Runs with PBEsol in the unnamed code are used to pin down the share of Ru replaced by Co at which the lattice parameter a of NbRu3 (Cu3Au type) equals 3.834 Å, to within 0.002 Å. Worth bearing in mind that runs are limited to 0, 4.17, 8.33 and 16.67 %.

At 0 % the calculation returns 3.851 Å. Value too high on the first run, at the limit of the range. With only one side left to try, 8.33 % is the obvious next step. It returns 3.833 Å. That is within the tolerance of the target, so the search stops here after two runs.